**Adjusting pressure to reach a set electronic permittivity for AlCuO2 (P6_3/mmc)**

The aim is to find the pressure at which the electronic permittivity of AlCuO2 (P6_3/mmc) comes to 5.72, within 0.01, using PBEsol calculations in VASP. Calculations can be carried out only at the following settings: 0, 5, 10 and 15 GPa.

A first run at 0 GPa yields 5.65.

With the first run at the end of the available range and its result too low, all remaining candidates lie on one side. 5 GPa is tried next and gives 5.72. That result lies within the tolerance, so the search stops here after two runs.